I wanted to find the strain along [100] under uniaxial stress at which Ni2PdPt (C2/m) has a uniaxial stress of 4.3 GPa (tolerance 0.4 GPa), so I ran SevenNet with SevenNet-l3i5 at several settings. The settings available to me are -2, -1, +1 and +2 %, and nothing in between.

My first run, at -1 %, gave -2.2 GPa. The value so far was too low. Since more stretching needs more tensile stress, I knew which side to go to, and the next run at +1 % gave 2.1 GPa. The last two runs, joined by a straight line, point to about +2.0 %. I went with +2 %, the closest I could do, which gave 4.1 GPa. That falls within the tolerance, so I did not need further runs. It took three runs in all.

Here is the full list of runs, in the order I ran them.

| strain (%) | uniaxial stress (GPa) |
|---|---|
| -1 | -2.2 |
| 1 | 2.1 |
| 2 | 4.1 |